One at a time, 13 single layers are calculated with HSE06@PBE in GPAW 26.7.0 until one gives an ionisation energy of 6.80 eV within 0.10 eV. Crystal structures were relaxed beforehand with PBE+D3(BJ). From earlier calculations, the band gap of every candidate is already known and is given in the following table.

| candidate | band gap (eV) |
|---|---|
| WMo2Se4S2 | 2.2 |
| BiSbTeSe2 | 1.4 |
| Zr3HfS8 | 2.1 |
| LiBiCl4 | 3.8 |
| MgCdCl4 | 5.6 |
| SnO2 | 4.2 |
| ZnPS3 | 3.4 |
| LiGaCl4 | 4.6 |
| HfSe2 | 1.3 |
| NbInP2Br2 | 0.8 |
| YIO | 4.7 |
| SnSe2 | 1.4 |
| CaH2O2 | 5.3 |

The choice of candidates relies on a trend from earlier results for single layers: a larger band gap mostly goes with a higher ionisation energy.

1. The first candidate, WMo2Se4S2, gives an ionisation energy of 5.52 eV.
2. Next is ZnPS3, whose band gap of 3.4 eV is larger. Its result is 6.72 eV.

This crystal is the one sought, and the search ends after two runs.